## Looking through films that contain tungsten for a target value of density of states near the Fermi level

Using the unnamed code with r2SCAN, candidates among 13 films that contain tungsten are calculated one by one until one has a density of states near the Fermi level of 0.917 states/eV per atom, within 0.020 states/eV per atom. The table below gives the mean nearest-neighbour distance of the candidates as found in earlier calculations.

\begin{tabular}{lrrr}
\hline
candidate & crystal structure & film & mean nearest-neighbour distance (Å) \\
\hline
Nb5W2(100) & I4/mmm & 8.0 Å & 2.70 \\
NbW2Mo3(100) & C2/m & 9.5 Å & 2.65 \\
HfWN2(11-20) & P-6m2 & 8.8 Å & 2.12 \\
WSiGe(100) & I4mm & 6.5 Å & 2.58 \\
WGe2(101) & I4/mmm & 9.2 Å & 2.64 \\
NbW8(100) & I4/mmm & 19.0 Å & 2.69 \\
W2Si3Ge(010) & Amm2 & 11.5 Å & 2.54 \\
WGe(001) & P2\_13 & 12.5 Å & 2.51 \\
W2MoSi4Ge2(100) & Fmm2 & 6.9 Å & 2.54 \\
NbW2CN2(100) & C2 & 9.1 Å & 2.11 \\
HfWO4(010) & Pmn2\_1 & 9.8 Å & 1.96 \\
W2SiC(11-20) & P-6m2 & 8.9 Å & 2.21 \\
Zr3TiRuW2Si2(010) & – & 12 Å, Ti at the surface & 2.57 \\
\hline
\end{tabular}

Choice of candidate uses a trend from earlier results: among films that contain tungsten, those with a larger mean nearest-neighbour distance mostly have a higher density of states near the Fermi level. For W2MoSi4Ge2(100), taken first, the density of states near the Fermi level is 0.632 states/eV per atom. To bring the value up, Nb5W2(100) is chosen (mean nearest-neighbour distance 2.70 Å, larger). Result: 0.918 states/eV per atom. That matches. Search done after two runs.